A search through crystals of space group F-43m that contain ruthenium for a wanted value of maximum zone-centre phonon frequency without LO shift

Problem: among 14 crystals of space group F-43m that contain ruthenium, find one with a maximum zone-centre phonon frequency without LO shift within 30.0 cm⁻¹ of 340.3 cm⁻¹. Method: PET-OMat-S, in UPET 0.3.1, calculating one candidate after another.

Earlier calculations give the volume per atom of each candidate, listed in the table below.

```
candidate   volume per atom (Å³)
AlNiRhRu                  13.101
SrCaTaRuO6                12.675
MnGaPtRu                  14.186
AlAgPtRu                  15.147
AlCoNiRu                  12.333
TiCoNiRu                  12.890
CoNi2Ru                   11.860
AlGaRu4O8                 11.018
TiNiRuW                   14.299
HfCoNiRu                  14.159
NiCuRuMo                  13.225
AlNiRu2                   13.258
SrCaHfRuO6                13.002
TaCoNiRu                  13.646
```

For crystals of space group F-43m that contain ruthenium, earlier results suggest that the maximum zone-centre phonon frequency without LO shift tends to be lower when the volume per atom is larger. We let this guide the search.

1. We start with TiCoNiRu. The calculation gives 228.5 cm⁻¹.
2. The value falls short, which points to a crystal with a smaller volume per atom. For AlCoNiRu (volume per atom 12.333 Å³) the calculation yields 329.8 cm⁻¹.

That matches the target of 340.3 cm⁻¹, and the search is complete.